The question here is which pressure brings the longitudinal speed of sound of CoSi2 (fluorite) to 7.62 km/s, within 0.02 km/s. We answer it with PBEsol calculations in VASP. The possible settings are 0, 1.5, 3 and 4.5 GPa. Runs at other values are not an option.

The search opens at 0 GPa, with a result of 7.57 km/s. The opening run sat at one end of the range of settings, and its value was too low. With only one direction left to explore, we move to 3 GPa, which produces 7.72 km/s. A straight line through the last two runs reaches the target at about 1.0 GPa. The nearest available setting is 1.5 GPa, which gives 7.65 km/s. No setting hits the target. The target of 7.62 km/s lies between the results for 0 GPa and 1.5 GPa, two neighbouring settings, yet neither comes within the tolerance. The closest is 1.5 GPa, at 7.65 km/s. A straight line between the two results would reach the target at about 0.9 GPa.